### Search over pressure for a chosen volume per atom of YAlN2 (P3m1)

PET-OMAD-S calculations in UPET 0.3.1 are used to find the pressure at which YAlN2 (P3m1) has a volume per atom of 13.77 Å³, to within 0.03 Å³. Runs are limited to 0, 1.5, 3 and 6 GPa.

Run 1 at 0 GPa yields 14.10 Å³. The last result is too high, and pressure lowers the volume per atom. The next run therefore uses 1.5 GPa and gives 13.94 Å³. From a linear estimate, the target lies at about 3.1 GPa. Running the nearest setting, 3 GPa: 13.79 Å³. This meets the target within the tolerance, and no further runs are needed.

Each run from the text above is listed below in the sequence in which it was done.

\begin{tabular}{lr}
\hline
pressure (GPa) & volume per atom (Å³) \\
\hline
0 & 14.10 \\
1.5 & 13.94 \\
3 & 13.79 \\
\hline
\end{tabular}